For MgNiBi (half-Heusler), the pressure giving a Fermi velocity of 6.743 ×10⁵ m/s, within 0.010 ×10⁵ m/s, was sought. The runs used LDA in FLEUR MaX-R8.1. Structural relaxation had been done beforehand with PBE. Runs were available for 0, 1, 2 and 3 GPa, and only for these.

The run at 0 GPa came first and yielded 6.543 ×10⁵ m/s. Next came 2 GPa, which gave 6.665 ×10⁵ m/s. It was chosen because the first run, made at an extreme setting, had given a value that was too low, leaving settings on one side only.

A straight line through the last two runs reached the target at about 3.3 GPa. The nearest available setting was 3 GPa, which gave 6.748 ×10⁵ m/s. With this the target of 6.743 ×10⁵ m/s was met within the tolerance, and the search stopped.